**Search for a target mean nearest-neighbour distance among crystals of three elements**

The question is which of 10 crystals of three elements has a mean nearest-neighbour distance within 0.0300 Å of 2.8336 Å. PBEsol calculations in GPAW are done for one candidate at a time.

For all candidates the mean atomic mass is known in advance. The values are:

\begin{tabular}{lrr}
\hline
candidate & structure & mean atomic mass (u) \\
\hline
MgCdTe2 & R3m & 98 \\
BaCuH3 & cubic perovskite & 41 \\
Ge2TeS & R-3m & 76 \\
Cd3Se2S & Imm2 & 88 \\
AuBiTe4 & P2/m & 153 \\
Si3Sn2C3 & Cm & 45 \\
LiZn2Ag & Heusler & 61 \\
BaLaAl4 & P6/mmm & 64 \\
Nb4AsP3 & C2 & 67 \\
Ti4Co7Ge6 & Im-3m & 61 \\
\hline
\end{tabular}

The choice was guided by earlier results for crystals of three elements, in which a higher mean atomic mass mostly comes with a larger mean nearest-neighbour distance. The search begins with BaCuH3, which gives 2.0950 Å. The value is under the target. Next is MgCdTe2, whose mean atomic mass is higher, at 98 u. The result is 2.7898 Å. Too low a value calls for a higher mean atomic mass. The next candidate, AuBiTe4 with 153 u, gives 2.8292 Å. This crystal is therefore the one that was looked for.